### Which biaxial strain in the (001) plane gives HfPtS4 (P2/m) the wanted volume per atom

This search sought the biaxial strain in the (001) plane giving HfPtS4 (P2/m) a volume per atom of 19.61 Å³, within 0.04 Å³. All runs used PBE+D3(BJ) with the unnamed code. Runs were possible only at -0.8, 0, +0.8 and +1.6 %.

The search started at 0 %, which gave 19.84 Å³. The last value came out too high. As stretching a crystal usually gives it more volume, the appropriate side was clear, and -0.8 % produced 19.60 Å³. This was close enough to 19.61 Å³ to end the search. In total it took two runs.